For NbN (WC type), the pressure was sought at which the lattice parameter a equalled 2.937 Å to within 0.002 Å. The lattice parameter a was calculated with PBE using ABINIT. Only the settings 0, 4, 8 and 12 GPa were accessible to the calculations.

At 12 GPa, the initial calculation yielded 2.925 Å.
The current value was too low, and because pressure usually shortens the lattice parameters, the search turned to the side this implied. At 8 GPa the result was 2.937 Å.
As this was within the tolerance, the search stopped at that point.